## Locating the target volume per atom in a screen of crystals of space group P3m1

We look for a crystal among 10 crystals of space group P3m1 with a volume per atom of 26.3 Å³, to within 0.7 Å³. Each run covers one candidate, with r2SCAN+rVV10 in VASP.

For guidance, the table gives the mean atomic mass of every candidate, already known.

| candidate | mean atomic mass (u) |
|---|---|
| ScGe2SbTe5 | 105.6 |
| TaMo2Te4Se2 | 115.7 |
| Al4TeSe2S | 53.2 |
| AlGa2SbN2 | 52.7 |
| Pd3TeSe5 | 93.5 |
| Zr3Ni2RuSi3 | 64.0 |
| Al3B3P2N4 | 19.3 |
| HfTiNb2C2N2 | 58.0 |
| AlIn2Sb3 | 103.7 |
| HfPtTe2Se2 | 131.1 |

Earlier results for crystals of space group P3m1 show that those with a higher mean atomic mass mostly have a larger volume per atom. This guides the choice.

We start with TaMo2Te4Se2. Its volume per atom comes out as 25.3 Å³.

Below target. The next candidate, HfPtTe2Se2, has a higher mean atomic mass of 131.1 u and gives 26.3 Å³.

The target of 26.3 Å³ is met, and the search ends with this crystal.